Which of 10 crystals of two elements has a band gap of 1.93 eV, within 0.10 eV? To answer this, the band gap was calculated one candidate at a time using HSE06+D3(BJ) in VASP. These calculations start from crystal structures which had been relaxed with r2SCAN+D3(BJ) beforehand.

The table below lists the known mean atomic mass of all the candidates.

| candidate | mean atomic mass (u) |
|---|---|
| Se2C (Cmce) | 57 |
| NbTe2 (C2/m) | 116 |
| PI5 (P4/nmm) | 111 |
| HfS2 (P2_1/m) | 81 |
| As2S3 (Pnma) | 49 |
| MoS2 (P6_3/mmc) | 53 |
| PCl5 (P4/nmm) | 35 |
| AlSe (P6_3mc) | 53 |
| RuSe4 (C2/m) | 83 |
| SnSe2 (R3m) | 92 |

The choice of candidates was guided by earlier results for crystals of two elements, which show that those with a higher mean atomic mass mostly have a smaller band gap.

1. Starting with NbTe2, the band gap comes out as 0.00 eV.
2. The result is too low, which points to a lower mean atomic mass. The next candidate is therefore Se2C, with a mean atomic mass of 57 u, and it gives 2.64 eV.
3. From a linear estimate based on the last two results, the target lies at a mean atomic mass of about 73 u. I therefore chose HfS2, the nearest remaining candidate with 81 u, which gives 1.86 eV.

Since this result lies within the tolerance, this crystal is the one being looked for, and the search was complete after three runs.